This section asks which of 9 crystals of space group Imm2 reaches a minimum direct gap of 1.1 eV, to within 0.1 eV. Candidates are calculated one by one with PBEsol0 in VASP 6.6.1. Before these calculations, all structures were relaxed with r2SCAN. For all candidates, the mean atomic mass is known in advance. It is listed in the following table.

\begin{tabular}{lr}
\hline
candidate & mean atomic mass (u) \\
\hline
In3AsP2 & 80 \\
Al2GaSb2As & 74 \\
YScInN3 & 48 \\
GaB2Sb2As & 68 \\
YScGaN3 & 41 \\
Ga3AsP2 & 58 \\
Al3AsP2 & 36 \\
SnPb2Te2Se & 145 \\
YScBN3 & 31 \\
\hline
\end{tabular}

Among crystals of space group Imm2, a higher mean atomic mass mostly goes with a smaller minimum direct gap, as earlier results show. The search uses this to choose the next candidate.

The search starts with GaB2Sb2As, which gives 2.6 eV.

The result is above the target. The next candidate, In3AsP2, has a higher mean atomic mass of 80 u and gives 1.5 eV.

Since the result is too high, SnPb2Te2Se is chosen next for its higher mean atomic mass of 145 u. It yields 1.1 eV.

The target was 1.1 eV, and this result lies within the tolerance. This crystal is therefore the one that was sought.